# On the maximum zone-centre phonon frequency without LO shift of crystals of space group Cm and the search for a target value

Among 11 crystals of space group Cm, we seek one with a maximum zone-centre phonon frequency without LO shift of 522.84 cm⁻¹ within 20.00 cm⁻¹. The maximum zone-centre phonon frequency without LO shift is calculated for one candidate at a time with MACE-MPA-0 in MACE.

For each candidate, the bulk modulus has been determined in earlier calculations. These values are collected below.

```json
[
  {"candidate": "CdCu2SiSeS3", "bulk modulus (GPa)": 65},
  {"candidate": "TiNbMo2N4", "bulk modulus (GPa)": 286},
  {"candidate": "Al6Sb5As", "bulk modulus (GPa)": 55},
  {"candidate": "Nb5Se3S", "bulk modulus (GPa)": 125},
  {"candidate": "Sc3Zn2InO8", "bulk modulus (GPa)": 140},
  {"candidate": "Al5NiCu2Ag2", "bulk modulus (GPa)": 103},
  {"candidate": "ScInSe3", "bulk modulus (GPa)": 28},
  {"candidate": "GaInBP3", "bulk modulus (GPa)": 76},
  {"candidate": "MgZn3Cd3O7", "bulk modulus (GPa)": 104},
  {"candidate": "ZnHg2Se2S", "bulk modulus (GPa)": 47},
  {"candidate": "Ti5GeSnC5", "bulk modulus (GPa)": 178}
]
```

Earlier results for crystals of space group Cm show that those with a higher bulk modulus mostly also have a higher maximum zone-centre phonon frequency without LO shift. This tendency guides the choice of candidates.

The first candidate is Al5NiCu2Ag2, with a calculated maximum zone-centre phonon frequency without LO shift of 330.62 cm⁻¹. The value lies below the target. The next candidate, Ti5GeSnC5, has a higher bulk modulus of 178 GPa and gives 686.82 cm⁻¹. A linear estimate from the two most recent results suggests a bulk modulus of approximately 143 GPa. The nearest remaining candidate is Sc3Zn2InO8, with 140 GPa, which yields 640.02 cm⁻¹. The result being too high, the search proceeds to MgZn3Cd3O7, whose bulk modulus of 104 GPa is lower. It returns 513.37 cm⁻¹. This crystal is therefore the one sought, and the search ends after four runs.